The task is to find the biaxial strain in the (001) plane that gives Si2GeO6 (C2) a strain normal to the plane of −0.17 % within 0.03 %. Each run is a PBEsol calculation in VASP 6.6.1. Calculations can only be done at -1, -0.5, +0.5 and +1 %.

I started at −0.5 %, which gives 0.18 %.

So far the value is too high. The next setting follows from the fact that a crystal that is stretched in a plane usually gets thinner across it, which points to +0.5 %. Its result is −0.18 %. That meets the target within the tolerance, and the search ends there.